We want the pressure at which Y2Ti2S3O3 (P-4m2) has a lattice parameter a of 3.6567 Å, give or take 0.0040 Å, and find it with PBEsol in Quantum ESPRESSO. We can run calculations at 0, 2.5, 5 and 7.5 GPa and at no other settings.

The first run, at 0 GPa, gives 3.6693 Å. As pressure usually shortens the lattice parameters, and the result so far is too high, 2.5 GPa is tried next. It yields 3.6468 Å. The target of 3.6567 Å sits between the values for the adjacent settings 0 GPa and 2.5 GPa, and neither lies within the tolerance. The search therefore stops with no setting found. The best of the two is 2.5 GPa, at 3.6468 Å, and linear interpolation suggests the target would be reached at about 1.4 GPa.